This section asks which biaxial strain in the (0001) plane gives ZnS (wurtzite) a mean nearest-neighbour distance of 2.3493 Å, within 0.0010 Å. Each run is a PBE calculation in VASP. Runs can be carried out at -0.75, 0, +0.75 and +1.5 % but not in between or beyond these settings.

The first run, at +0.75 %, gives 2.3657 Å. So far the value is too high. Since stretching a crystal usually moves its atoms apart, the next run moves to the side that this points to, with 0 %, and gives 2.3587 Å. A straight line through the last two runs reaches the target at about -1.01 %. The nearest available setting is -0.75 %, which gives 2.3487 Å. That is within the tolerance, so the search stops here.